The biaxial strain in the (001) plane that gives SnO (P4/nmm) a chosen maximum zone-centre phonon frequency without LO shift

The target is a maximum zone-centre phonon frequency without LO shift of 476.9 cm⁻¹ for SnO (P4/nmm), within 3.0 cm⁻¹. The setting to vary is biaxial strain in the (001) plane. Each run uses r2SCAN+D3(BJ) in VASP. The settings at which a calculation may be performed are restricted to -1.2, 0, +1.2 and +2.4 %.

The first result is 434.9 cm⁻¹. It comes from the run at +2.4 %.
The first run used a setting at one end of the range. Its result was too low. Only settings on one side remain. The next run uses 0 %. It gives 478.6 cm⁻¹.
The target is met within the tolerance. That ends the search after two runs.